For Li4TiNb3 (Im-3m), a mean nearest-neighbour distance of 2.658 Å is targeted, with a tolerance of 0.003 Å. The biaxial strain in the (111) plane is varied, and each setting is calculated with MACE-MPA-0 in MACE 0.3.16. Only the settings -3, -2, -1 and 0 % are accessible in the calculations.

The first run, at 0 %, gives 2.683 Å. The value obtained so far was too high. It is known that stretching a crystal usually moves its atoms apart. The next run therefore used −2 %, on the side this points to. It gave 2.638 Å.

A linear estimate puts the target at roughly −1.1 %. The nearest setting, −1 %, gives 2.660 Å. The target was 2.658 Å, and this result lies within the tolerance. The search therefore ends.

The complete set of runs is given below in the order of execution.

```
strain (%)  mean nearest-neighbour distance (Å)
0                                         2.683
−2                                        2.638
−1                                        2.660
```